Calculations with AM05 in SIESTA 5.4.2 are used to find the biaxial strain in the (001) plane at which the density of CoNi3Si2Ge2 (Pm) comes to 7.23 g/cm³, within 0.01 g/cm³. The runs are limited to 0, +0.5, +1 and +1.5 %, and no other settings can be calculated.

A first run was made at 0 %, giving 7.33 g/cm³. It is known that stretching a crystal usually lowers its density. As the current value is too high, +0.5 % is chosen for the next run, and a value of 7.30 g/cm³ is obtained. Drawing a straight line through the last two results gives about +1.67 % for the target. At +1.5 %, the nearest setting available, 7.22 g/cm³ was found. The result lies within the tolerance of the target, and no further runs are made. In total, three runs were required.